# Selecting from crystals of space group I-4m2 that contain phosphorus by elastic constant C33

The task is to find, among 11 crystals of space group I-4m2 that contain phosphorus, a crystal with an elastic constant C33 of 105 GPa within 1 GPa. We use PET-MAD-S 1.6 in UPET and treat the candidates one by one. Earlier calculations give the volume per atom of each candidate, as the following table lists.

```
candidate   volume per atom (Å³)
AlIn2SbP2                   26.5
AlGa2As2P                   22.0
GaIn2As2P                   25.6
In5SbAs2P2                  28.5
GaIn2P3                     23.8
Al3Ga2As4P                  22.4
Al3As2P                     22.1
AlIn4As3P2                  26.2
Al3AsP2                     21.3
AlIn2Sb2P                   29.9
Al2GaAsP2                   21.2
```

The choice of the next candidate follows a trend seen in earlier results for crystals of space group I-4m2 that contain phosphorus: a larger volume per atom mostly comes with a lower elastic constant C33.

For AlIn2Sb2P, our first candidate, the calculation yields 73 GPa.

Since the result falls short of the target, the next candidate has a smaller volume per atom. We take GaIn2P3 (23.8 Å³) and find 104 GPa.

With this crystal the search reaches its goal. It takes two runs in all.